# Matching a wanted density within crystals of two elements

Out of 10 crystals of two elements, we want the one with a density of 19.0 g/cm³, within 0.3 g/cm³. Candidates are calculated in turn with PBEsol, using GPAW.

Here is the mean atomic mass of every candidate, which we know beforehand.

```
candidate,structure,mean atomic mass (u)
LiHg2,P6/mmm,136.0
TaW4,R-3m,183.3
Ni3Sb,Cu3Au type,74.5
CrRh3,Cu3Au type,90.2
LaPb2,P6/mmm,184.4
SiGe,P3m1,50.4
SrO,NiAs type,51.8
CoSi2,P6/mmm,38.4
NbSb2,C2/m,112.1
Si7Ge3,Imm2,41.4
```

Earlier results for crystals of two elements show that those with a higher mean atomic mass mostly have a higher density. We use this to choose the next candidate. We start with Ni3Sb: 9.9 g/cm³. The result falls short, so we pick TaW4, whose mean atomic mass is higher at 183.3 u. We get 19.0 g/cm³. The search stops with this crystal, since it is the one we were looking for.